Calculations with HSE06@PBE in GPAW 26.7.0 are used to determine the biaxial strain in the (10-10) plane at which the minimum direct gap of SiO2 (P6_222) equals 7.71 eV, within a tolerance of 0.01 eV. The geometries entering these calculations come from an earlier relaxation with PBEsol. Runs are available at -3, -1.5, 0, +1.5 and +3 % and at no other settings.

We begin at 0 % and obtain 7.64 eV.

This lies below the target. A second run at +1.5 % is needed to establish the direction, and it gives 7.52 eV.

According to a straight line through the last two points, the target lies at roughly −0.9 %. At −1.5 %, the nearest available setting, the value is 7.71 eV.

This result lies within the tolerance of the target, and the search ends here.